Target minimum direct gap within crystals that contain tellurium

This entry searches 10 crystals that contain tellurium for a minimum direct gap of 1.40 eV. A deviation of 0.09 eV is accepted. Each candidate is calculated in turn with G0W0@LDA in ABINIT. The crystal structures had been relaxed beforehand with PBEsol. Already known for all candidates is the mean atomic mass. It appears in the table.

```
candidate    structure  mean atomic mass (u)
CaTe         rock salt                 83.84
ZnCdTe2          P-4m2                108.25
CsKMgTe2         P-4m2                 90.30
CdTe       zinc blende                120.00
Mg3Te2Se          P3m1                 67.85
ZnTe            P6_422                 96.49
PbTe         rock salt                167.40
HgTe            P3_121                164.09
Zn2TeSe           P3m1                 84.33
HgTe            P3_221                164.09
```

Among crystals that contain tellurium, a higher mean atomic mass mostly goes with a smaller minimum direct gap. This rule comes from earlier results. It is used to pick the next candidate.

The calculation for ZnCdTe2 comes first. Its minimum direct gap is 1.54 eV.

The target is lower. Hence CdTe is tried, whose mean atomic mass is higher at 120.00 u. Its value is 1.40 eV.

This crystal is the one that was looked for.